SiC (P6_3mc): mean nearest-neighbour distance controlled by pressure

Calculations with r2SCAN, carried out in VASP, are used to find the pressure that brings the mean nearest-neighbour distance of SiC (P6_3mc) to 1.868 Å, within 0.001 Å. The data cover the settings 0, 2, 4 and 6 GPa and no others.

The search begins at 0 GPa, with a result of 1.883 Å. At this point the value is too high. From physics, pressure usually brings the atoms closer together, so 2 GPa comes next, with a result of 1.878 Å.

The last two runs, joined by a straight line, point to roughly 6.0 GPa. 6 GPa is the closest setting available and yields 1.868 Å. With that, the result lies within the tolerance, and the search stops after three runs.